The band gap across films with (100) faces and the search for a target value

Which of 11 films with (100) faces reaches a band gap of 4.4 eV within 0.1 eV? We answer this by calculating each candidate in turn with r2SCAN in GPAW. The table below lists the mean nearest-neighbour distance of every candidate from earlier calculations.

| candidate | crystal structure | film | mean nearest-neighbour distance (Å) |
|---|---|---|---|
| ZrTiSi2Ge2(100) | C2 | 8.7 Å | 2.570 |
| Al3As2P(100) | I-4m2 | 4.0 Å | 2.341 |
| Pt2SiGe(100) | Pmn2_1 | 3.6 Å | 2.437 |
| HfO2(100) | P4_2/nmc | 3.5 Å | 1.986 |
| HfSiSe(100) | P4/nmm | 3.6 Å | 2.536 |
| Ga2InSbAs2(100) | Imm2 | 4.2 Å | 2.480 |
| GaB2As3(100) | Imm2 | 7.2 Å | 2.111 |
| GaSb(100) | I-4m2 | 5.5 Å | 2.896 |
| Cd2SeS(100) | Pmn2_1 | 8.4 Å | 2.520 |
| InCl(100) | Cmcm | 6.4 Å | 2.741 |
| Al2BAsP2(100) | Imm2 | 3.7 Å | 2.059 |

The search draws on earlier results for films with (100) faces, in which the band gap is mostly smaller where the mean nearest-neighbour distance is larger.

1. Our first calculation, on ZrTiSi2Ge2(100), returns 0.0 eV.
2. The value falls short, so we move to HfO2(100), with a smaller mean nearest-neighbour distance of 1.986 Å. It returns 4.4 eV.

It is the crystal the search is after, so no further candidate is checked.